At which pressure does the change in volume per atom of HgPbS2 (R3m) reach -7.152 %, within 0.300 %? Calculations with r2SCAN+D3(BJ) in VASP answer this. Runs can only be done at 1.5, 3, 4.5 and 6 GPa.

The first setting is 4.5 GPa, and it gives -5.737 %. The value lies above the target. Since the direction is not yet known, a second run follows at 3 GPa. It gives -4.040 %. By a linear estimate from the last two runs, the target lies at about 5.8 GPa. The next run uses the nearest setting, 6 GPa, and gives -7.284 %. That meets the target within the tolerance, so the search finishes with three runs.

The table below lists every run described above, in the order in which it was made.

| pressure (GPa) | change in volume (%) |
|---|---|
| 4.5 | -5.737 |
| 3 | -4.040 |
| 6 | -7.284 |